Calculations with PBE in GPAW 26.7.0 are used to determine the strain along [111] under uniaxial stress at which the uniaxial stress of Si3SnC4 (P-43m) comes to 2.21 GPa, within a tolerance of 0.40 GPa. Runs can be made at -1, -0.5, +0.5 and +1 %, but not at values in between or beyond these.

A first calculation at +1 % returns 4.11 GPa. The result up to this point is too high. It is known that more stretching needs more tensile stress, so the setting has to be shifted accordingly, and with -0.5 % the calculation gives -2.10 GPa. If the last two results are joined by a straight line, the target falls at about +0.54 %. The closest setting on offer is +0.5 %, which gives 2.07 GPa. This meets the target of 2.21 GPa within the tolerance, and so the search is finished.